Our question concerns NaInSe2 (R-3m): which biaxial strain in the (0001) plane yields an elastic constant C12 of 29.6 GPa within 0.5 GPa? We proceed by running PBEsol calculations in Quantum ESPRESSO. Since calculations could be done at -3.6, -2.4, -1.2 and 0 % only, the question must be answered among these values.

The search opens with a run at -3.6 %, which gives 39.2 GPa. The first run used a setting at the end of the available range, and its result was too high. Only settings on one side therefore remain, and the next to try is -2.4 %, which gives 35.8 GPa.

A straight line through the last two runs reaches the target at about -0.2 %. The nearest available setting is 0 %, which gives 29.8 GPa. This lies within the tolerance, so 29.6 GPa counts as reached after three runs in total.